Finding the pressure that gives Ca4SbBr2N (I-4m2) a set minimum direct gap

We sought the pressure at which the minimum direct gap of Ca4SbBr2N (I-4m2) reached 3.070 eV to within 0.010 eV, using PBE0@PBE calculations in GPAW 26.7.0. The geometries used here came from an earlier relaxation with PBEsol. The available runs covered 0, 1, 2, 3 and 4 GPa and no other settings.

We started at 0 GPa, which gave 3.164 eV. Because the first run, at an extreme setting, already gave a value that was too high, the search could only move in one direction. 1 GPa came next and gave 3.113 eV. From a straight line through the last two points, the target lay at about 1.8 GPa. The run at 2 GPa, the nearest setting, gave 3.063 eV. That result lay close enough to the target of 3.070 eV, so no further runs were made.